Goal for SrMg (CsCl type): find the pressure that gives a density of 2.52 g/cm³, to within 0.02 g/cm³. Runs are done in Quantum ESPRESSO at the PBE level. Runs can be done only at 0, 1, 2 and 4 GPa.

Starting at 4 GPa, the calculation gives 2.95 g/cm³.

Current value too high. As pressure raises the density, 1 GPa is the setting to try now. It gives 2.65 g/cm³.

On a linear estimate the target lies at about −0.3 GPa. The closest setting that can be run is 0 GPa: 2.53 g/cm³.

This meets the target of 2.52 g/cm³. Search ends.